The task is to find the biaxial strain in the (001) plane that gives LiDyPd4 (F-43m) a mean nearest-neighbour distance of 2.7803 Å, to within 0.0030 Å. The mean nearest-neighbour distance is calculated with PBEsol in VASP. The settings open to calculation are -2.25, -1.5, -0.75 and 0 %.

At -0.75 %, the calculation yields 2.7559 Å. The current value is too low. Since stretching a crystal usually moves its atoms apart, the setting should move accordingly. The next run uses 0 %. Its value is 2.7784 Å. This lies within the tolerance. The search ends here.